## Search over biaxial strain in the (0001) plane for the lattice thermal conductivity at 300 K of B (R-3m)

The question is which biaxial strain in the (0001) plane brings the lattice thermal conductivity at 300 K of B (R-3m) to 138.7 W/(m K), within 1.0 W/(m K). It is answered with PET-OMat-S in UPET 0.3.1. The data set covers -3, -2, -1 and 0 % and no other settings.

Run 1 is at 0 %. The result is 126.5 W/(m K). The first run used a setting at one end of the range. Its result was too low. Only settings on one side are left. The next run uses -1 % and gives 132.1 W/(m K). A linear estimate places the target at about -2.2 %. So the next run is at -2 %, which gives 139.3 W/(m K). The target is met within the tolerance. The search ends after three runs.

The table below lists all runs described above, in the order they were made.

```
strain (%),lattice thermal conductivity at 300 K (W/(m K))
0,126.5
-1,132.1
-2,139.3
```